This search seeks the biaxial strain in the (111) plane at which the mean nearest-neighbour distance of CuI (zinc blende) equals 2.645 Å within 0.002 Å, computed with PBE in GPAW. Calculations are available only at -2, -1, 0 and +2 %.

Starting at -1 % gives 2.634 Å. The current value is too low, and stretching a crystal usually moves its atoms apart. The search therefore moves to +2 %, with 2.656 Å. A linear estimate from the last two runs points to about +0.5 %. We run the nearest setting, 0 %, and obtain 2.645 Å. This is within tolerance, and the search ends.